## Strain along [1-100] under uniaxial stress and the density of GeC (R-3m)

The question addressed here is at which strain along [1-100] under uniaxial stress the density of GeC (R-3m) comes to 5.655 g/cm³, allowing a deviation of 0.006 g/cm³. Calculations with PBEsol, run in GPAW, are used to answer it. Runs can be carried out at 0, +1, +2 and +3 % and at no other settings.

The search begins at 0 %, where the result is 5.695 g/cm³. The result up to here was too high. Given that stretching a crystal usually lowers its density, the appropriate next setting was +1 %, and it gave 5.654 g/cm³. This meets the target of 5.655 g/cm³ within the tolerance, and the search stopped after two runs in total.